The question addressed here is at which strain along [010] under uniaxial stress the density of SiGe2SnO8 (Pmmm) reaches 5.941 g/cm³, within 0.008 g/cm³, and it is answered by MACE-MPA-0+D3(BJ) calculations in MACE. Calculations are available only at -2, -1, 0, +1 and +2 %, so the answer can be given only in terms of these settings.

Starting at 0 %, the first run returns 5.904 g/cm³. It is established that stretching a crystal usually lowers its density. As the value found up to this point is too low, the search continued at −2 %, where the calculation gave 5.982 g/cm³.

A linear estimate from the two latest runs gives about −0.9 % for the target, and the nearest available setting, −1 %, produces 5.944 g/cm³. With this value inside the tolerance, the search is complete, having taken three runs in total.